The aim is to find the pressure giving InSb (P3_121) a volume per atom of 25.2 Å³, accurate to 0.3 Å³. Each run is a PBE calculation in the unnamed code. Any answer must be taken from the settings that can actually be run, which are -2, -1, 0, 0.3, 0.7, 1.5, 3, 5, 7.5 and 10 GPa.

At 0 GPa, the first value obtained is 32.6 Å³. The value so far is too high. Since pressure lowers the volume per atom, the next run moves to 3 GPa, which gives 27.5 Å³. A linear estimate from the last two runs gives about 4.35 GPa. The nearest setting we can use is 5 GPa, and it yields 26.7 Å³. The last step went the right way but not far enough, so the next run is at 7.5 GPa, further on. It gives 25.8 Å³. A straight line through the last two runs reaches the target at about 9.17 GPa. The nearest available setting is 10 GPa, which gives 25.1 Å³. This meets the target of 25.2 Å³ within the tolerance, so no further runs are needed.